The goal is the share of As replaced by P at which GaAs (zinc blende) has a band gap of 0.41 eV, to within 0.07 eV. Each run uses RPBE in Elk. The geometries come from an earlier relaxation with PBE. Only 0, 25, 50, 75 and 100 % are open to calculation.

Start at 0 %. This gives 0.28 eV. The result is too low, and the first run sat at the edge of the range. So only one direction is left. Running 50 % gives 0.93 eV. Since the target falls between the values at 0 % and 50 %, 25 % comes next. This gives 0.61 eV. 0 % and 25 % are neighbours, and the target of 0.41 eV falls between their results. Neither is close enough. The better of the two is 0 %, at 0.28 eV. Between them, a straight line crosses 0.41 eV at about 10 %.